The aim is to find the pressure at which Ge6TeSe5 (C2/m) has a lattice parameter c of 8.2287 Å, to within 0.0090 Å. Calculations were performed with r2SCAN using VASP 6.6.1. Results exist for the settings 0, 0.5, 1 and 2 GPa only. Intermediate settings were not computed.

The run at 0 GPa, the first of the series, gives 8.2875 Å. As pressure usually shortens the lattice parameters, and the value obtained so far was too high, the search continued with 0.5 GPa. The result was 8.2331 Å. With this result the target of 8.2287 Å is met within the tolerance, and the search ends.